Among 12 crystals that contain antimony, one with a band gap of 2.723 eV, within 0.200 eV, is wanted. Calculations with HSE06@PBE in GPAW treat one candidate at a time. The structures used here come from an earlier relaxation with PBEsol.

The candidates and their known mean atomic masses appear in the table.

```
candidate    structure  mean atomic mass (u)
AlGa3Sb4          P3m1                 90.40
AlPb2SbO6       P4/mmm                 65.91
Al6SbAsP4           Cm                 40.21
Ba2LaSbO6         C2/m                 63.13
Al2InSbP2        I-4m2                 58.75
Al5InSb6            Pm                 81.69
AlGa3SbAsP2         Pm                 61.85
BiSbSe3           Pnma                113.53
BiSbTe3           Pnma                142.71
Sr2GaSbO6        Fm-3m                 46.27
Na2NbSbO6          R-3                 35.66
Bi2Sb2Te5Se         Cm                137.85
```

Among crystals that contain antimony, a higher mean atomic mass has in earlier results mostly gone together with a smaller band gap. The search draws on this tendency.

For Al2InSbP2, the first candidate, the calculation yields 1.637 eV. The result falls short of the target. We therefore turn to Na2NbSbO6, whose mean atomic mass of 35.66 u is lower. Its value is 4.591 eV. A linear estimate gives a mean atomic mass of about 50.26 u for the target. Of the candidates left, Sr2GaSbO6 lies closest, at 46.27 u. It gives 2.805 eV. The tolerance is satisfied. The search ends with this crystal.